## Searching crystals that contain nitrogen for a crystal with a given density

Among 10 crystals that contain nitrogen, the search looks for one with a density of 4.645 g/cm³, within 0.100 g/cm³. Each candidate is calculated separately with r2SCAN in VASP.

The mean atomic mass of each candidate is already known and is listed below.

```
candidate     structure  mean atomic mass (u)
HfTi2CN2           P3m1                    52
GaAuIN              R3m                   102
InBAsN              R3m                    54
ScAlN2            P-4m2                    25
Zr2TaNbN4          Pmm2                    64
MgSnN2              R3m                    43
Sc2GaIn2N5          R3m                    46
FeN         zinc blende                    35
Li2SnN2           P-3m1                    32
TiMoN            I4_1md                    53
```

Among crystals that contain nitrogen, a higher mean atomic mass mostly goes with a higher density, according to earlier results. This guides the choice of candidates.

First calculated is InBAsN. Its density comes out as 6.516 g/cm³.

The result is too high, so the next candidate has a lower mean atomic mass: Li2SnN2, with 32 u. It gives 5.332 g/cm³.

With the value too high, ScAlN2 follows, with a lower mean atomic mass of 25 u. It yields 3.347 g/cm³.

Result of the search: no match. Over three runs, the computed values together with the search rule have placed the expected mean atomic mass between 25 u and 32 u, and no untried candidate is in that range. The closest value obtained is 5.332 g/cm³ for Li2SnN2.